**Films with (11-20) faces: locating a target surface energy**

Given 12 films with (11-20) faces, we look for one whose surface energy equals 0.37 J/m² within 0.09 J/m², calculating candidates one by one with MACE-MPA-0 in MACE 0.3.16.

The mean nearest-neighbour distance of each candidate is known from earlier calculations and is listed below.

| candidate | crystal structure | film | mean nearest-neighbour distance (Å) |
|---|---|---|---|
| AlInO3(11-20) | R3m | 6.6 Å | 1.89 |
| CaAl2Si2(11-20) | P-3m1 | 8.3 Å | 2.59 |
| InAlSb2(11-20) | P3m1 | 11.2 Å | 2.72 |
| Al2InP3(11-20) | P3m1 | 8.0 Å | 2.37 |
| ZrWC2(11-20) | P-6m2 | 7.6 Å | 2.12 |
| TaSiC2(11-20) | P3m1 | 8.0 Å | 1.90 |
| Ag2O(11-20) | CdI2 type | 12.8 Å | 2.30 |
| Zn3Cd2Te3Se2(11-20) | R3m | 6.6 Å | 2.58 |
| ZrVC2(11-20) | R-3m | 6.2 Å | 2.04 |
| AlP(11-20) | wurtzite | 7.7 Å | 2.32 |
| NiPt(11-20) | WC type | 6.8 Å | 2.51 |
| In3AsPN(11-20) | P3m1 | 8.1 Å | 2.35 |

In earlier results for films with (11-20) faces, crystals with a larger mean nearest-neighbour distance mostly have a lower surface energy. This rule, which applies to films with (11-20) faces, directs the search.

A first calculation, for Al2InP3(11-20), yields a surface energy of 0.67 J/m². The value exceeds the target, so the choice moves to a larger mean nearest-neighbour distance. NiPt(11-20) (2.51 Å) gives 1.89 J/m². Contrary to the expected trend, NiPt(11-20) lies further from the target. The mean nearest-neighbour distance alone does not decide the outcome, and we proceed. Since we are above the target, we move to a larger mean nearest-neighbour distance. The candidate is InAlSb2(11-20) (2.72 Å), and it gives 0.40 J/m². The result meets the target of 0.37 J/m², so this is the crystal that was looked for.